The aim was to identify, among 9 point defects in crystals that contain beryllium, a crystal whose maximum gap near the Fermi level equals 0.507 eV to within 0.080 eV. Calculations at the PBEsol level were run with GPAW 26.7.0 for one candidate at a time. For each candidate, the change in volume per atom was determined in earlier calculations. These values are listed in the following table.

| candidate | crystal structure | defect | change in volume (%) |
|---|---|---|---|
| Be3Te2S | Cc | Li-doped, cell of 36 atoms | 1.1 |
| LiBeAs | P4/nmm | P-doped, cell of 24 atoms | -1.2 |
| BeF2 | P3_121 | 16.7% Li | 12.8 |
| BeTe | zinc blende | Sb-doped, cell of 32 atoms | -0.4 |
| BeSe | zinc blende | Cl-doped, cell of 54 atoms | -0.3 |
| BeS2 | Cccm | 25% Lu, +4.5% biaxial strain in the (001) plane | 8.4 |
| Zn2BeS3 | P3m1 | 5.56% In | 1.7 |
| Be2SiGeAs4 | I-4 | S-doped, cell of 32 atoms | -0.6 |
| BeGeP2 | I-42d | B-doped, cell of 32 atoms | -1.8 |

Earlier results for point defects in crystals that contain beryllium show that those with a larger change in volume per atom mostly have a larger maximum gap near the Fermi level. This is used to guide the choice of candidates.

The calculations began with BeS2 with 25% Lu, whose maximum gap near the Fermi level came out as 0.752 eV. A result above the target was obtained, so Zn2BeS3 with 5.56% In was selected, having a smaller change in volume per atom of 1.7 %. The calculation gave 2.190 eV. Against expectation, the value for Zn2BeS3 with 5.56% In lies further from the target. Evidently the change in volume per atom does not determine the outcome alone. The search was continued. Since the last result was too high, a candidate with a smaller change in volume per atom was taken. For P-doped LiBeAs (-1.2 %), 0.936 eV was obtained. The value exceeds the target. Accordingly, B-doped BeGeP2, whose change in volume per atom is smaller at -1.8 %, was calculated next and yielded 0.483 eV. This crystal meets the tolerance and is recorded as the result of the search, which required four runs.